## Searching crystals that contain copper for a target band gap

The question here is which of 11 crystals that contain copper has a band gap of 3.799 eV, within 0.100 eV. The band gap is calculated with HSE06 in VASP, one candidate at a time. The structures used here are not relaxed with the same method. They were relaxed earlier with r2SCAN+D3(BJ).

The following table lists the known mean atomic mass of each candidate.

```
candidate	structure	mean atomic mass (u)
CuBiTeCl2	Cmcm	94.21
CuGeH12N2O6	P-1	12.38
CuTe2I	P2_1/c	111.41
CuBiCl2O	Cmcm	71.89
NbCuSe2O7	Cmcm	38.76
CuSnH12N2O6	P-1	14.47
CuSiH12N2O6	P-1	10.35
CuI	P3m1	95.22
CuPbH12N2O6	P-1	18.49
CuI2	P4_2/nmc	105.78
CuI	zinc blende	95.22
```

In earlier results for crystals that contain copper, the band gap was mostly smaller when the mean atomic mass was higher. The next candidate is chosen with this in mind.

1. The first candidate is CuPbH12N2O6, whose band gap comes out at 3.016 eV.
2. Too low. Moving to a lower mean atomic mass, the search takes CuSiH12N2O6, at 10.35 u, which returns 3.852 eV.

This crystal meets the target of 3.799 eV, and the search stops after two runs.